Which biaxial strain in the (11-20) plane yields a band gap of 3.530 eV (within 0.002 eV) for VGa3O7 (R3m)? We answer with PBEsol+U calculations in SIESTA. Before these calculations, r2SCAN relaxes the crystal structures. Only -1, 0, +1 and +2 % are available as settings for the runs.

The search begins at 0 %, which gives 3.526 eV. That is too low, and one run does not show which way to go, so we try +1 %. It gives 3.440 eV. That moves away from the target, so the next run is at −1 %, in the opposite direction, and yields 3.531 eV. The run at −1 % gives 3.531 eV and meets the target. Interpolation between the runs puts exactly 3.530 eV at about −0.80 %.